## Finding the biaxial strain in the (11-20) plane that sets the volume per atom of NaRhO2 (R-3m)

The question is at which biaxial strain in the (11-20) plane the volume per atom of NaRhO2 (R-3m) reaches 11.15 Å³, within 0.02 Å³. Calculations with PBEsol in VASP 6.6.1 answer it. Runs are available only at 0, +1, +2 and +3 %.

The first setting is 0 %. It gives 10.71 Å³.

So far the result is too low. Because stretching a crystal usually gives it more volume, the search moved to +1 %. That run gave 10.86 Å³.

The last two runs, joined by a straight line, point to about +2.9 %. The next run is at +3 %, the nearest setting. It gives 11.16 Å³.

This is within the tolerance of the target, so the search stops.

The following table gives every run from the text above. The rows follow the order of the runs.

<table>
<tr><th>strain (%)</th><th>volume per atom (Å³)</th></tr>
<tr><td>0</td><td>10.71</td></tr>
<tr><td>1</td><td>10.86</td></tr>
<tr><td>3</td><td>11.16</td></tr>
</table>